Searching single layers for a wanted in-plane Young's modulus

We have 11 single layers. We want one with an in-plane Young's modulus of 33.9 N/m, give or take 5.0 N/m. Each candidate is calculated in turn, using PBE+D3 in CP2K.

Earlier calculations give the mean nearest-neighbour distance of each candidate. They are listed below.

| candidate | mean nearest-neighbour distance (Å) |
|---|---|
| CdCl2 | 2.67 |
| AlBN2 | 1.54 |
| Al2SeS | 2.39 |
| AlB3N4 | 1.50 |
| As | 2.50 |
| In2SeS | 2.61 |
| Sb | 2.88 |
| In2Se3 | 2.73 |
| CdI2 | 3.03 |
| CdBr2 | 2.81 |
| P | 2.22 |

For single layers, past results show a trend. When the mean nearest-neighbour distance is larger, the in-plane Young's modulus is mostly lower. We let this guide the search.

Our first calculation is for In2SeS. It gives 50.8 N/m. Since the value exceeds the target, the next candidate should have a larger mean nearest-neighbour distance. This is In2Se3, at 2.73 Å, which yields 76.6 N/m. The value for In2Se3 went the wrong way. A rule of thumb is only a tendency. Clearly the mean nearest-neighbour distance is not the whole story. We keep searching. Since the value exceeds the target, the next candidate should have a larger mean nearest-neighbour distance. This is CdI2, at 3.03 Å, which yields 26.1 N/m. A linear estimate gives a mean nearest-neighbour distance of about 2.98 Å. We choose Sb, whose mean nearest-neighbour distance of 2.88 Å is the closest remaining. The calculation gives 31.4 N/m. We have found the crystal we were looking for. The search is over.